Task: pick out, from 8 sheets that contain bismuth, one with an electron affinity of 4.48 eV (within 0.01 eV). The electron affinity comes from LDA runs in CP2K 2026.2, one crystal per run. Before these calculations, each crystal structure had been relaxed with PBE+D3(BJ). The table shows the band gap for every candidate, taken from earlier calculations.

```
candidate,form,band gap (eV)
BiSbTe2Se,3 layers,0.306
MnBi2Te4,"parallel, Te over a deeper Te",0.520
BiSb3Te6,single layer,0.775
Bi3SbTe6,single layer,0.855
Bi4Sb2Te9,single layer,0.794
Bi2Sb4Te9,2 layers,0.429
BiSbTe2S,2 layers,0.495
BiSbTe3,3 layers,0.341
```

For sheets that contain bismuth, earlier results link band gap and electron affinity. Where the band gap is larger, the electron affinity is mostly smaller. That steers the search.

1. Start with BiSbTe2S. The calculated electron affinity is 4.67 eV.
2. The result is above the target. We move to BiSb3Te6, with a larger band gap of 0.775 eV. Its result is 4.48 eV.

The search ends here. This crystal is the one.